## The share of W replaced by Nb at which WTe2 (single layer) attains a chosen lattice parameter a

We ask at which share of W replaced by Nb the lattice parameter a of WTe2 (single layer) reaches 3.579 Å, within 0.005 Å, and answer this with PET-MAD-S 1.6 calculations in UPET. Runs are available at 0, 25, 50, 75 and 100 % and at no other settings.

Beginning at 25 %, we find 3.592 Å.

This is too high, and a single run does not tell us which way to go, so we made a second run at 50 %. It gives 3.614 Å.

From a straight line through the last pair of results, the target should be reached near 10 %. The nearest setting available to us is 0 %, and it yields 3.577 Å.

This is within the tolerance of the target value, so the search ends here after three runs.